The aim is to find the pressure at which the band gap of H4C9N2O (C2/m) reaches 1.41 eV, within 0.01 eV. This is determined from rVV10 calculations in the unnamed plane-wave code. Only the following settings can be computed: 0, 1, 2 and 4 GPa.

The first run, at 2 GPa, gives 1.25 eV. The value is too low. A single run gives no direction, so a second run follows at 1 GPa, giving 1.32 eV.

The last two runs define a straight line that meets the target at about -0.3 GPa. Running at the nearest available setting, 0 GPa, gives 1.41 eV. With this result the target of 1.41 eV is met within the tolerance, after three runs in total.

The table lists the runs above in the sequence in which they were made.

| pressure (GPa) | band gap (eV) |
|---|---|
| 2 | 1.25 |
| 1 | 1.32 |
| 0 | 1.41 |